## The in-plane stress of NbAlO4 (P2_12_12) as a function of biaxial strain in the (100) plane: locating the target

We want the biaxial strain in the (100) plane at which the in-plane stress of NbAlO4 (P2_12_12) comes to 2.8 GPa, give or take 0.3 GPa, and we are finding it with SevenNet-l3i5 in SevenNet 0.13.0. For now, the set of settings we can run is limited to -1, -0.5, +0.5 and +1 %.

The first run, at +0.5 %, gives 1.5 GPa. So far the result is too low. Since more stretching needs more tensile stress, we moved to +1 % next, and that gave 3.0 GPa. That is within the tolerance, so the search ends here after two runs.